Problem: at which pressure does the lattice parameter c of AuSbSeS (R3m) reach 23.051 Å, within 0.020 Å? I answer this with PBEsol calculations in VASP. Runs are only possible at 0, 1, 2 and 3 GPa.

Starting at 0 GPa, I get 22.598 Å. I began with the setting at the end of the range. The value there is too low, so the remaining candidates all lie on one side, and I continue with 2 GPa, which gives 22.878 Å. The straight line through the last two runs crosses the target at about 3.2 GPa. I therefore calculate at 3 GPa, the nearest setting, which yields 23.043 Å. I am now within the tolerance of the target and stop after three runs.